At which share of W replaced by Co does the density of states near the Fermi level of TaWMo (P3m1) come to 0.51 states/eV per atom, within 0.03 states/eV per atom? This is determined below with PBE in Quantum ESPRESSO 7.5. The settings considered here are restricted to 0, 33.3, 66.7 and 100 %.

At 100 %, a value of 1.09 states/eV per atom is obtained.
The first calculation used the setting at one end of the range and gave a value above the target. The search was accordingly restricted to the remaining side, where 66.7 % yielded 0.94 states/eV per atom.
Since the target was approached but not reached, the setting is moved further, to 33.3 %, resulting in 0.75 states/eV per atom.
The previous step fell short in the right direction. The next run is therefore made at 0 %, giving 0.50 states/eV per atom.
This lies within the tolerance, and the search was concluded after four runs.
An exact value of 0.51 states/eV per atom would correspond, by interpolation between the runs, to roughly 1.3 %.